Calculations with optB88-vdW in VASP 6.6.1, done one candidate at a time, are used to find which of 17 crystals that contain carbon has a band gap of 2.8 eV within 0.2 eV. All structures were first relaxed with r2SCAN+D3(BJ). Known values of mean atomic mass for all candidates are listed below.

| candidate | structure | mean atomic mass (u) |
|---|---|---|
| H3C4S2NO | P-1 | 13.20 |
| H3Se2C4NO | P-1 | 21.73 |
| Te2H3C4NO | P-1 | 30.57 |
| H2Se6C7 | P-1 | 37.33 |
| SeC2S2N2 | Pnma | 27.88 |
| H2SeC6S2I2 | P-1 | 36.23 |
| SnH9C3Br | P2_1/m | 17.41 |
| H2C6S2I2O | P-1 | 31.38 |
| ZnH6C2 | P2_1/c | 10.61 |
| H3C4O | P2_1/c | 8.38 |
| H3C3S | P2_1/c | 10.16 |
| H3C4S | P2_1/c | 10.39 |
| C4S3N5 | P-1 | 17.85 |
| H5C9SClO | P-1 | 11.57 |
| SnH9C3I | P2_1/m | 20.77 |
| H2C3S2 | P2_1/c | 14.60 |
| TeH2C6S2I2 | P-1 | 39.97 |

Earlier results for crystals that contain carbon show that those with a higher mean atomic mass mostly have a smaller band gap. This guides the choice among the candidates.

The search opens with C4S3N5, whose band gap comes out as 0.0 eV. Since the result falls short of the target, H3C4O follows, its mean atomic mass being lower at 8.38 u. The result is 2.8 eV. Here the crystal that was looked for is found, and no further candidates are needed.